This page tracks a search among 10 crystals that contain magnesium. The goal is a maximum zone-centre phonon frequency without LO shift of 349.67 cm⁻¹, give or take 20.00 cm⁻¹. Candidates are calculated one by one with MACE-MPA-0 in MACE 0.3.16.

Each candidate comes with a known mean atomic mass, shown here.

```
candidate   structure  mean atomic mass (u)
MgAlAu2      P6_3/mmc                 111.3
KYMgH6           P3m1                  17.6
Mg4TeSe2S        P3m1                  51.9
Mg6SnO7          R-3m                  26.9
LaYMgO4          I4mm                  45.2
MgGeSe3           R-3                  66.8
Mg2HgSe2S        Imm2                  73.2
MgZnSn2Sb4        I-4                 101.8
Mg2ZrTiO6          R3                  28.4
Mg2Sc6C         Fm-3m                  36.7
```

Among crystals that contain magnesium, a higher mean atomic mass mostly goes with a lower maximum zone-centre phonon frequency without LO shift. This comes from earlier results. It helps us pick the next candidate.

We start with Mg2ZrTiO6. The result is 666.48 cm⁻¹.

Too high. We move to a higher mean atomic mass and try Mg4TeSe2S (51.9 u). The result is 352.70 cm⁻¹.

This crystal meets the target of 349.67 cm⁻¹ within the tolerance. We stop here, after two runs.